### Selecting from crystals that contain magnesium by effective electron mass

Which of 14 crystals that contain magnesium has an effective electron mass of 0.29 mₑ, within 0.01 mₑ? We calculate the effective electron mass for one candidate at a time, with GLLB-SC in GPAW. Before these calculations we relax all structures with PBEsol. For each candidate, earlier calculations provide the minimum direct gap. We list these values below.

| candidate | structure | minimum direct gap (eV) |
|---|---|---|
| BaMg2Sb2 | P-3m1 | 2.58 |
| Mg5Cd3Se8 | P222 | 3.36 |
| Mg2HgS3 | P3m1 | 2.38 |
| MgZnCd2S4 | P3m1 | 2.96 |
| MgHg2PbS4 | P3m1 | 1.40 |
| MgHgS2 | P-4m2 | 2.44 |
| MgCd2Te2Se | P3m1 | 1.96 |
| MgCdSe2 | R-3m | 1.90 |
| Mg2Zn2Te3Se | Pm | 1.64 |
| Mg6TeSeS4 | R3 | 5.14 |
| MgSiAs2 | Pna2_1 | 2.70 |
| Mg3Te2Se | Imm2 | 4.21 |
| MgGeO3 | C2/m | 5.30 |
| Mg2ZnO3 | I4/mmm | 5.34 |

The choice follows a trend from earlier results for crystals that contain magnesium: a larger minimum direct gap mostly comes with a larger effective electron mass.

Mg3Te2Se goes first. It gives 0.22 mₑ. Too low. MgGeO3 has a larger minimum direct gap, 5.30 eV. Its result is 0.39 mₑ. Too high. Mg6TeSeS4 has a smaller minimum direct gap, 5.14 eV. Its result is 0.29 mₑ. That matches the target of 0.29 mₑ, and we stop here after three runs.